The question is: what biaxial strain in the (001) plane brings the density of Cu3Au (Cu3Au type) to 11.78 g/cm³, to within 0.01 g/cm³? The calculations use PBE in VASP. For this question, the set of allowed settings is fixed: -1.6, -0.8, 0, +0.8 and +1.6 %.

At +0.8 %, the first run gives 11.83 g/cm³. The next run uses +1.6 % and gives 11.78 g/cm³. This choice follows from two facts: the value so far is too high, and stretching a crystal usually lowers its density. No further runs are needed, because this value is within the tolerance. In total, the search took two runs.